**Which of the films with (110) faces has the ionisation energy we need**

The question was which of 10 films with (110) faces has an ionisation energy of 6.52 eV, to within 0.10 eV. I calculated the ionisation energy for one candidate at a time with LDA in VASP. The crystal structures themselves come from an earlier relaxation with r2SCAN. Here are the band gaps of the candidates, as known from previous calculations:

| candidate | crystal structure | film | band gap (eV) |
|---|---|---|---|
| NbBiO4(110) | Cmc2_1 | 11.3 Å | 2.541 |
| Cd2TeSe(110) | Pmn2_1 | 8.0 Å | 0.907 |
| ZnS(110) | zinc blende | 15.4 Å | 2.142 |
| MgZnO2(110) | P4/mmm | 12.7 Å | 1.331 |
| Si3Sn(110) | C2/m | 11.6 Å, H-capped | 1.075 |
| HfSiO4(110) | I4_1/amd | 9.3 Å | 4.367 |
| HfSnO4(110) | I4_1md | 9.7 Å | 2.340 |
| BeSe(110) | zinc blende | 3.7 Å | 3.365 |
| Cs3AlF6(110) | Fm-3m | 13.0 Å | 4.981 |
| SnPbTe2(110) | P4/mmm | 12.7 Å | 0.717 |

Past results for films with (110) faces show the band gap and ionisation energy rising together for the most part, with a larger band gap generally meaning a higher ionisation energy. That shaped the order of the search. First up was MgZnO2(110), at 4.86 eV. That is too low, so the next candidate had a larger band gap: BeSe(110), at 3.365 eV. It gave 6.54 eV. This crystal fits the target, so no further candidates needed checking.